# BeCdSeS (P3m1): finding the biaxial strain in the (0001) plane that gives the wanted volume per atom

To find the biaxial strain in the (0001) plane at which the volume per atom of BeCdSeS (P3m1) comes to 19.69 Å³, give or take 0.07 Å³, I did a series of PBEsol+D3(BJ) runs in GPAW. The only settings available for runs are -3.6, -2.4, -1.2 and 0 %.

First run: 0 %, result 19.81 Å³. The result so far is too high. Since stretching a crystal usually gives it more volume, I moved to -1.2 %, which gives 19.47 Å³. The search ends without a match. The target of 19.69 Å³ lies between the results for -1.2 % and 0 %, which are neighbouring settings, but neither is within the tolerance. The closest is 0 %, with 19.81 Å³. A straight line between the two results reaches the target at about -0.4 %.